How to search films with (010) faces for a target ionisation energy

The task is to pick, from 10 films with (010) faces, a crystal whose ionisation energy is 7.5 eV, give or take 0.1 eV. Each candidate is calculated in turn with PBEsol, using VASP 6.6.1.

The following table gives one value per candidate: its band gap, as found in earlier calculations.

```
candidate           crystal structure                    film  band gap (eV)
GaAlN2(010)                        Cm                   6.3 Å           2.32
YTaO4(010)                     P2_1/c                   7.4 Å           3.49
MgZn2O3(010)                     Imm2                  14.5 Å           1.57
Zr3Si3N6Cl2F4(010)                  –  7 Å, Cl at the surface           2.74
NaLiSb2Se4(010)                    Cm                  14.3 Å           0.33
PbSnS2(010)                      Amm2                   6.2 Å           0.68
Mg2Zn2Te3S(010)                    Cm                   6.4 Å           1.93
AlGaB2N4(010)                      Cm                   4.2 Å           1.45
OsSbSe(010)                    P2_1/c                  12.6 Å           0.20
AlInAsP(010)                       Pm                  18.4 Å           0.91
```

When we choose among the candidates, a pattern from earlier results helps. In films with (010) faces, those with a larger band gap mostly also have a higher ionisation energy. We start with AlInAsP(010), whose ionisation energy comes out as 5.2 eV. Since the value is too low, a crystal with a larger band gap is chosen next. This is Zr3Si3N6Cl2F4(010), with 2.74 eV, and it gives 5.9 eV. Too low. So the next pick has a larger band gap. YTaO4(010), with 3.49 eV, gives 7.5 eV. We can stop here: this crystal meets the target of 7.5 eV.